Finding the pressure that gives Ge2SnPb5C4 (P3m1) a chosen lattice parameter a

At which pressure does the lattice parameter a of Ge2SnPb5C4 (P3m1) reach 3.666 Å, within 0.002 Å? Calculations with MACE-MPA-0 in MACE 0.3.16 answer the question. Calculations are available only at 0, 0.5, 1 and 2 GPa.

The calculation at 0.5 GPa, the first in the series, gives 3.675 Å.

So far the value is too high. It is known that pressure usually shortens the lattice parameters, and this points to 1 GPa as the next setting. The calculation there gives 3.665 Å.

The result is within the tolerance, and with that the search is complete after two runs.